Biaxial strain in the (0001) plane needed for a target strain normal to the plane in CdSe (wurtzite)

Goal: find the biaxial strain in the (0001) plane at which CdSe (wurtzite) has a strain normal to the plane of -0.7 %, within 0.1 %. We use bond-order calculations in LAMMPS 22 Jul 2025. Values are available at -1.6, -0.8, +0.8 and +1.6 %. Other settings have no entries.

Run 1 is at -1.6 %. The result is 1.3 %. The current value is too high. The next setting is +0.8 %, because a crystal that is stretched in a plane usually gets thinner across it. The result is -0.7 %. This matches the target of -0.7 % within the tolerance. The search stops after two runs.